This search looks for the biaxial strain in the (0001) plane that brings the mean nearest-neighbour distance of Ti3Nb2W3N8 (P3m1) to 2.1882 Å within 0.0010 Å. All runs use r2SCAN in VASP. At present, the calculations can be carried out at 0, +1, +2 and +3 % only.

At 0 %, the first result is 2.1597 Å. At present the value is too low. Physics tells us that stretching a crystal usually moves its atoms apart, so +1 % comes next. Its result is 2.1687 Å. The linear estimate through the last two points is about +3.2 %. At +3 %, the nearest setting available, the result is 2.1878 Å. Here the result falls within the tolerance around the target 2.1882 Å, and the search ends.